Among 16 crystals that contain vanadium, we look for a longitudinal speed of sound of 8.35 km/s within 0.10 km/s. Candidates are run one after another with PET-OMat-S in UPET.

Below, every candidate appears with its known mean atomic mass.

| candidate | mean atomic mass (u) |
|---|---|
| V2Co4Si3Ge (Amm2) | 49.45 |
| Ti2VMoSi8 (C222) | 38.94 |
| NbVCrN3 (P-62m) | 39.64 |
| Zr2V3Zn (R-3m) | 66.78 |
| VNi2PtSi4 (Pm) | 59.47 |
| YV3Mn3Ge6 (P6mm) | 64.79 |
| HfNb2VN4 (P2/m) | 58.91 |
| Li3VO4 (I-42m) | 16.97 |
| VNi2Si (Pmm2) | 49.10 |
| Hf3VB4 (Pm) | 78.71 |
| TaVN (P3m1) | 81.97 |
| MgVAsP (P-6m2) | 45.29 |
| LaVBN (P4/nmm) | 53.67 |
| Nb4V2C3 (P-3m1) | 56.62 |
| HfVO4 (I4_1md) | 48.90 |
| V7WN8 (P-3m1) | 40.78 |

Among crystals that contain vanadium, a higher mean atomic mass has mostly gone with a lower longitudinal speed of sound in earlier results, and the search uses this as a guide.

First up is Nb4V2C3: 6.42 km/s. Too low. Moving to a lower mean atomic mass, we try NbVCrN3 (39.64 u) and get 8.26 km/s. With this result, the crystal that was looked for is found after two runs.